## On the pressure required for a given density of states near the Fermi level of ReWS4 (P-6m2)

This problem asks for the pressure that brings the density of states near the Fermi level of ReWS4 (P-6m2) to 0.592 states/eV per atom, within 0.006 states/eV per atom. Each run is an LDA calculation in SIESTA 5.4.2. The crystal structures had been relaxed with rev-vdW-DF2 before these calculations. Only the settings 0, 1, 2, 3 and 4 GPa are available for the runs.

The first run, at 2 GPa, gives 0.572 states/eV per atom. The value is too low, but the direction in which to move is not yet known. A second run is therefore made at 1 GPa, giving 0.604 states/eV per atom. The search ends without a setting that reaches 0.592 states/eV per atom within the tolerance. Between the neighbouring settings 1 GPa and 2 GPa the target is crossed, but neither result is close enough. Of the two, 1 GPa comes closest with 0.604 states/eV per atom. Interpolating linearly gives about 1.4 GPa.